The aim is to find which of 16 crystals that contain aluminium has an effective electron mass of 0.19 mₑ, to within 0.02 mₑ. The effective electron mass is calculated with LDA in CP2K, one candidate at a time. Previous calculations give the minimum direct gap for each of the candidates. These values are set out in the table that follows.

| candidate | minimum direct gap (eV) |
|---|---|
| AlB5P3N3 (Amm2) | 0.4 |
| AlInCu2O4 (P2/m) | 1.2 |
| YAlN2 (P3m1) | 2.6 |
| Al2GaBAs4 (Cm) | 0.3 |
| Al2BP3 (P3m1) | 1.4 |
| ScAlN2 (P4/mmm) | 0.5 |
| AlGaInP3 (P3m1) | 1.0 |
| AlGa2As2P (P3m1) | 1.0 |
| Al3InN4 (Cm) | 2.4 |
| AlInO3 (I4/mcm) | 0.9 |
| Al4AsP3 (Pmm2) | 1.4 |
| AlAgO2 (P6_3/mmc) | 2.7 |
| ZnAlGaO4 (R3m) | 2.0 |
| Y2Al5N7 (R-3m) | 1.3 |
| Al5GaP6 (P3m1) | 2.1 |
| LaAlO3 (cubic perovskite) | 3.4 |

Among crystals that contain aluminium, a larger minimum direct gap has mostly gone with a larger effective electron mass in earlier results, and the choice of candidates is guided by this.

For Al3InN4, the first candidate, the effective electron mass comes out at 0.26 mₑ. The value is too high. A crystal with a smaller minimum direct gap is taken next, Al5GaP6 (2.1 eV), and gives 0.32 mₑ. The value for Al5GaP6 departs from the target, contrary to expectation from its minimum direct gap. Other factors play a part, and the search proceeds. Since the result exceeds the target, AlInCu2O4 is chosen next for its smaller minimum direct gap of 1.2 eV. Its value is 0.57 mₑ. The result for AlInCu2O4 moved away from the target, against the rule of thumb, so minimum direct gap is not all that counts. The search continues. Since the result exceeds the target, AlB5P3N3 is chosen next for its smaller minimum direct gap of 0.4 eV. Its value is 0.16 mₑ. The last two results, taken on a straight line, point to a minimum direct gap of about 0.5 eV. Of those still untried, ScAlN2 (0.5 eV) lies closest, and it gives 0.18 mₑ. The search therefore ends here, after five runs, with this crystal as the answer.